### Reaching a chosen lattice parameter a in WTeS (R3m) by adjusting the pressure

For WTeS (R3m), the pressure giving a lattice parameter a of 3.336 Å within 0.002 Å is sought through vdW-DF-cx calculations in SIESTA. The accessible settings are limited to 0, 1, 2 and 4 GPa.

A first calculation at 0 GPa returns 3.355 Å.
At this stage the result is too high. It is known that pressure usually shortens the lattice parameters. The search therefore moves to 1 GPa, which yields 3.345 Å.
Next comes 2 GPa, the setting closest to the linear estimate of about 1.9 GPa. It gives 3.337 Å.
Agreement with the target of 3.336 Å is within the tolerance, which concludes the search after three runs.